Using Quantum ESPRESSO with PBEsol, candidates from 11 films that contain oxygen are calculated one by one until the ionisation energy matches 4.29 eV within 0.10 eV.

For each candidate, the band gap was obtained in earlier calculations. The values are collected here.

| candidate | crystal structure | film | band gap (eV) |
|---|---|---|---|
| LaNbO4(010) | C2/c | 5.7 Å | 4.23 |
| SiO2(010) | Cc | 13.1 Å | 1.65 |
| HfTiO4(110) | I4_1/amd | 7.1 Å | 3.10 |
| Ba2ZnO3(001) | C2/c | 18.7 Å | 2.46 |
| AlGa3O6(0001) | – | 9 Å, Al at the surface | 3.12 |
| NaLaO2(11-20) | R-3m | 7.3 Å | 2.44 |
| LaYSc2O6(010) | Cm | 3.5 Å | 2.92 |
| Mg3Zn2O5(001) | Immm | 22.5 Å | 1.39 |
| Ga2InCuO4(11-20) | P-6m2 | 4.5 Å | 0.33 |
| GaAuO3(010) | Cc | 6.3 Å | 1.53 |
| AlGaO3(001) | C2/m | 11.1 Å | 1.92 |

In earlier results for films that contain oxygen, crystals with a larger band gap mostly show a higher ionisation energy. That is the rule used here to select candidates.

We start with AlGa3O6(0001). Its ionisation energy comes out as 6.89 eV.

Too high. A smaller band gap is needed, so Mg3Zn2O5(001) (1.39 eV) is next, giving 4.32 eV.

The search among the candidates therefore ends with this crystal, whose result lies within the tolerance.